Searching crystals of space group Imm2 for a given minimum direct gap

Among 9 crystals of space group Imm2, one with a minimum direct gap of 1.38 eV, within 0.10 eV, is wanted. Calculations with LDA in GPAW treat one candidate at a time. A separate relaxation with PBE supplied the crystal structures. For each candidate, the mean atomic mass is known in advance, as listed below.

```
candidate    mean atomic mass (u)
Mg3Zn5O8                     33.0
Sr6SiGeO2                    65.8
Si3Ge3N8                     29.6
Al2Ga2InP5                   46.3
LuScTa2O8                    59.2
MgZn2O3                      33.8
LaLuAl2O6                    46.4
ZnCd2S3                      64.4
Al2Ga2InAs5                  68.3
```

Among crystals of space group Imm2, a higher mean atomic mass has in earlier results mostly gone together with a smaller minimum direct gap. The search draws on this tendency.

A first calculation for Mg3Zn5O8 gives a minimum direct gap of 1.57 eV.

Too high a result points to a crystal with a higher mean atomic mass. The choice is MgZn2O3, with 33.8 u. It yields 1.36 eV.

This meets the target of 1.38 eV within the tolerance. The crystal sought has been found after two runs.